Which strain along [111] under uniaxial stress gives CaSe (rock salt) a volume per atom of 26.48 Å³, within 0.03 Å³? This is found by calculation, with PET-MAD-S 1.6 in UPET 0.3.1. The available settings are -1.2, 0, +1.2 and +2.4 %, and no others.

A first run is made at 0 %. It gives 26.24 Å³. So far the result is too low. It is known that stretching a crystal usually gives it more volume. The search therefore moves to +2.4 %, which gives 26.53 Å³. The target lies between the results at 0 % and +2.4 %, so the next run is at +1.2 %. It gives 26.39 Å³. No setting meets the tolerance. The target of 26.48 Å³ lies between the results for +1.2 % and +2.4 %, which are neighbouring settings, but neither is close enough. The nearer is +2.4 %, at 26.53 Å³. A straight line between the two results reaches 26.48 Å³ at about +2.0 %.